For KNaTa2O6 (P4/mmm), the question is at which biaxial strain in the (110) plane the in-plane stress reaches -9.1 GPa, within 0.9 GPa. Calculations with SevenNet-0 in SevenNet answer it one run at a time. It helps to keep in mind that the calculations cover just -2.4, -1.2, +1.2 and +2.4 %, and nothing beyond these settings.

The first run, at +1.2 %, gives 4.1 GPa.

The value so far is too high. Since more stretching needs more tensile stress, the next setting to try is -2.4 %, on the side this points to. It gives -9.4 GPa.

That result lies within the tolerance, and the search ends here, after two runs.